At which biaxial strain in the (111) plane does the volume per atom of Nb3Pt (Pm-3n) come to 17.043 Å³, within 0.050 Å³? Calculations with r2SCAN in VASP answer this. You may choose from -3, -1.5, 0, +1.5 and +3 %, and no other settings are possible.

At 0 %, the first run gives 17.255 Å³. So far the result is too high, and it is known that stretching a crystal usually gives it more volume. The search therefore continues with -3 % and obtains 16.819 Å³.

A straight line through the last two runs reaches the target at about -1.5 %. The nearest available setting is -1.5 %, which gives 17.031 Å³. This result lies within the tolerance, and the search ends here.

Below, each run appears in the order it was made.

| strain (%) | volume per atom (Å³) |
|---|---|
| 0 | 17.255 |
| -3 | 16.819 |
| -1.5 | 17.031 |